This page tracks a search among 10 crystals that contain lithium. The goal is a formation energy of -1.2515 eV/atom, give or take 0.0700 eV/atom. Candidates are calculated one by one with r2SCAN in VASP. The table below shows the mean nearest-neighbour distance for each candidate. These values come from earlier calculations.

| candidate | mean nearest-neighbour distance (Å) |
|---|---|
| LiAu2F4 (spinel) | 2.0144 |
| Li3MgCd4 (P-4m2) | 2.8808 |
| Li2AuSb (F-43m) | 2.8381 |
| Cs2K3LiTeO2 (P-4m2) | 2.5832 |
| KLiTa2O6 (R3) | 2.0122 |
| Na2LiScCl6 (Fm-3m) | 2.6713 |
| LiInSe2 (I-42d) | 2.5664 |
| Li2AlAg (Heusler) | 2.6987 |
| KLiCdTe2 (I-4m2) | 3.0517 |
| KLi2Sb (Heusler) | 3.1161 |

The choice is guided by earlier results for crystals that contain lithium. They show that a larger mean nearest-neighbour distance mostly comes with a higher formation energy. First up is KLi2Sb, with a formation energy of -0.6355 eV/atom. This is too high. So we pick a crystal with a smaller mean nearest-neighbour distance: Li3MgCd4, at 2.8808 Å. It gives -0.2506 eV/atom. With Li3MgCd4, the value moved away from the target. This shows that the mean nearest-neighbour distance is only a rough guide. Since the value is too high, we look for a smaller mean nearest-neighbour distance. LiInSe2 has 2.5664 Å. It gives -1.0503 eV/atom. Since the value is too high, we look for a smaller mean nearest-neighbour distance. LiAu2F4 has 2.0144 Å. It gives -1.2347 eV/atom. This is the crystal the search was after. It took four runs to find it.